# Candidates among crystals of space group P3m1 for a specified Young's modulus

I search 11 crystals of space group P3m1 for a Young's modulus of 64.92 GPa ± 10.00 GPa, calculating one candidate after another with PET-MAD-S 1.6 in UPET 0.3.1.

The table below lists the volume per atom of every candidate, taken from earlier calculations.

```
candidate     volume per atom (Å³)
YScIn2N4                     15.78
Ga4Sb2AsP                    25.14
ScGaAsN                      18.17
GaIn2SbAs2                   28.63
Ti3TaAl2N2                   13.32
HgZnTe2                      31.92
AlGa2In3AsN5                 14.97
TaSi5C6                      10.97
Zr2VCN2                      11.25
AlGa3Sb2P2                   24.46
Na3Li3Sb2                    24.55
```

Within crystals of space group P3m1, earlier results link a larger volume per atom to a lower Young's modulus in most cases. I let this steer the search. First, Ga4Sb2AsP: 88.74 GPa. The result is above the target. Next is GaIn2SbAs2, whose volume per atom is larger at 28.63 Å³. It gives 65.13 GPa. That puts it within the tolerance of the target, so this is the crystal sought, found after two runs.